The aim is to find, among 13 mercury-doped crystals, a crystal whose substitution energy is within 0.200 eV of 3.948 eV. Each candidate is calculated in turn with MACE-MPA-0 in MACE 0.3.16.

Values of distance to the site's neighbours for all candidates, taken from earlier calculations, are as follows.

| candidate | crystal structure | defect | mean distance to neighbours (Å) |
|---|---|---|---|
| BeAuSb | P6_3mc | Hg-doped, cell of 24 atoms | 2.753 |
| AlGaO3 | R3c | Hg-doped, cell of 40 atoms | 2.278 |
| YZn | CsCl type | Hg-doped, cell of 32 atoms | 3.169 |
| Al3Ru2 | I4/mmm | Hg-doped, cell of 25 atoms | 2.868 |
| GaInCu2O4 | P-3m1 | Hg-doped, cell of 32 atoms | 2.356 |
| GaAlN2 | Pmc2_1 | Hg-doped, cell of 32 atoms | 2.228 |
| BP | zinc blende | Hg-doped, cell of 54 atoms | 2.341 |
| Sc3Ga2InN6 | Cm | Hg-doped, cell of 48 atoms | 2.419 |
| Al2GaN3 | P3m1 | Hg-doped, cell of 48 atoms | 2.180 |
| AlGa3In2As6 | P3m1 | Hg-doped, cell of 48 atoms | 2.657 |
| CaAl2O4 | P2_1/m | Hg-doped, cell of 56 atoms | 2.234 |
| AlGaCdS4 | P2 | Hg-doped, cell of 28 atoms | 2.596 |
| ZnAg2SiS4 | Pc | Hg-doped, cell of 32 atoms | 2.579 |

Earlier results for mercury-doped crystals show that those with a larger distance to the site's neighbours mostly have a lower substitution energy, which guides the choice.

Hg-doped ZnAg2SiS4 comes first and gives 1.347 eV.

This is too low, so a crystal with a smaller distance to the site's neighbours follows: Hg-doped AlGaO3 (2.278 Å), which gives 5.796 eV.

A linear estimate from the last two results places the target at a distance to the site's neighbours of about 2.403 Å. The closest remaining candidate is Hg-doped Sc3Ga2InN6, at 2.419 Å, which gives 2.111 eV.

A straight line through the last two results puts the target at a distance to the site's neighbours of about 2.349 Å. Of those left, Hg-doped GaInCu2O4 (2.356 Å) comes nearest and gives 3.951 eV.

The search therefore ends here, with this crystal as the one sought.